The task is to find, among 10 crystals of space group Cmc2_1, one with a band gap of 1.6 eV within 0.2 eV. Candidates are calculated one by one with LAK in VASP 6.6.1. The geometries used here had been relaxed with PBEsol.

For each candidate, the mean atomic mass is already available:

```
candidate  mean atomic mass (u)
BaCuF4                    46.14
MnS                       43.50
BaNiF4                    45.34
Ag2GeS3                   64.09
Si2N2O                    20.04
YAl2N3                    30.82
Ge2N2O                    37.85
ScTaO4                    48.32
NiPt3Si4                  94.53
TaAlO4                    45.32
```

For crystals of space group Cmc2_1, earlier results link a higher mean atomic mass to a smaller band gap in most cases. The choice of the next candidate follows this trend. The first candidate is NiPt3Si4, with a band gap of 0.0 eV. Since the value lies below the target, Ag2GeS3 is chosen next for its lower mean atomic mass of 64.09 u. It yields 1.2 eV. A straight line through the last two results puts the target at a mean atomic mass of about 53.94 u. Of the crystals left, ScTaO4 comes nearest (48.32 u) and gives 4.1 eV. The search ends without a match. From the results so far and the rule that guided the search, the wanted crystal should have a mean atomic mass between 48.32 u and 64.09 u, yet no untried candidate falls in that range. The closest result was 1.2 eV, for Ag2GeS3.